# Tuning the mean nearest-neighbour distance of SrHfCu8Ge2 (Cmmm) by biaxial strain in the (010) plane

This entry tracks a search for the biaxial strain in the (010) plane that brings the mean nearest-neighbour distance of SrHfCu8Ge2 (Cmmm) to 2.492 Å, within 0.002 Å, using PET-OMAD-S calculations in UPET 0.3.1. Calculations are available only at the following settings: -2.4, -1.6, -0.8 and 0 %.

A first calculation at -1.6 % yields 2.503 Å.

The value so far is too high. Since stretching a crystal usually moves its atoms apart, the next setting to try is -2.4 %, which gives 2.493 Å. This is within the tolerance of the target, so the search stops here after two runs.